# Finding a crystal with a wanted minimum optical phonon frequency among crystals of space group P3m1

Among 8 crystals of space group P3m1, I looked for one with a minimum optical phonon frequency of 88 cm⁻¹, within 7 cm⁻¹, calculating the minimum optical phonon frequency with PET-OMat-S in UPET for one candidate at a time.

The following table gives the bulk modulus of the candidates, taken from earlier calculations.

```
candidate   bulk modulus (GPa)
Hf2NbMoN4                266.1
AlCuAg                   107.2
MgZn3Cd2O6               108.5
Co2NCl                    85.2
TiVCN                    274.5
MgCdAsCl                  29.3
TiNbC                    166.8
HfTi3Al2C2               133.3
```

Earlier results for crystals of space group P3m1 show that those with a higher bulk modulus mostly have a higher minimum optical phonon frequency. I used this to guide the choice of candidates.

The first calculation, for MgCdAsCl, gave 25 cm⁻¹. This value is too low. A higher bulk modulus was called for, so I chose AlCuAg, at 107.2 GPa, which gave 87 cm⁻¹. This is the crystal I was looking for, so the search ends here.